Search among crystals that contain zinc for a given mean nearest-neighbour distance

Among 12 crystals that contain zinc, the workflow seeks one with a mean nearest-neighbour distance within 0.02 Å of 2.45 Å, calculating the mean nearest-neighbour distance with LDA in GPAW 26.7.0 for one candidate at a time. The following table gives the mean atomic mass of every candidate, known in advance.

| candidate | mean atomic mass (u) |
|---|---|
| MgZn2AsP (P3m1) | 52.2 |
| ZnAlInS4 (I-4) | 47.9 |
| Mg6ZnCdSe8 (Cmmm) | 59.7 |
| ZnSe (rock salt) | 72.2 |
| ZnGeCS (P3m1) | 45.5 |
| Mn4Zn3Pd (Im-3m) | 65.3 |
| ZnInPS (R3m) | 60.8 |
| Zn2Be2SeS3 (P3m1) | 40.5 |
| ZnPtSn2 (P-3m1) | 124.5 |
| Li3ZnPt3Sn (Pmm2) | 98.8 |
| ZnCd2Se3 (I-4m2) | 87.9 |
| NaZn2Ge2 (I4/mmm) | 59.8 |

In earlier results on crystals that contain zinc, mean atomic masses and mean nearest-neighbour distances mostly rise together, a higher mean atomic mass going with a larger mean nearest-neighbour distance. The search relies on this. First, Li3ZnPt3Sn is calculated. Its mean nearest-neighbour distance is 2.64 Å. Too high. A candidate with a lower mean atomic mass is next, ZnSe (72.2 u), which gives 2.60 Å. To lower the result, MgZn2AsP is tried, with a lower mean atomic mass of 52.2 u. It gives 2.48 Å. The last two results give a linear estimate of about 47.2 u for the mean atomic mass, so ZnAlInS4, at 47.9 u, is next. It gives 2.29 Å. After four runs, the search stops with no crystal found. The results and the guiding rule place the required mean atomic mass between 47.9 u and 52.2 u. None of the remaining candidates lies there, and the nearest value obtained is 2.48 Å, for MgZn2AsP.